At which biaxial strain in the (001) plane does Li3Ag3Sn2 (Pmm2) reach a volume per atom of 17.537 Å³, within 0.050 Å³? We settle this with PET-OMAD-S calculations done in UPET 0.3.1. We can run the calculation at -2, -1, 0, +1 and +2 %, but not at settings between these values.

At 0 %, the starting point, the result is 17.299 Å³. Our current value was too low. Physics helps here: stretching a crystal usually gives it more volume. That fixes the side of the next setting, +1 %, and the run there gave 17.530 Å³. That result falls inside the tolerance, and the search ends after two runs.